For SnSe2 (single layer), the share of Sn replaced by Hf was sought at which the lattice parameter a equalled 3.795 Å to within 0.004 Å. The runs used PBEsol in GPAW. The set of settings at which runs could be made was restricted to 0, 25, 50, 75 and 100 %.

Starting at 75 %, the calculated value was 3.747 Å. Being too low, the first result alone did not indicate which way to move. A second run at 100 % gave 3.715 Å. The last step had gone the wrong way, so the next run was made at 50 %, on the other side. It gave 3.763 Å. From the last two runs, a linear estimate placed the target near 17 %. The nearest available setting, 25 %, gave 3.785 Å. Continuing in the same direction, the next run was made at 0 %. The result was 3.798 Å. The result lay close enough to the target of 3.795 Å, so the search stopped here.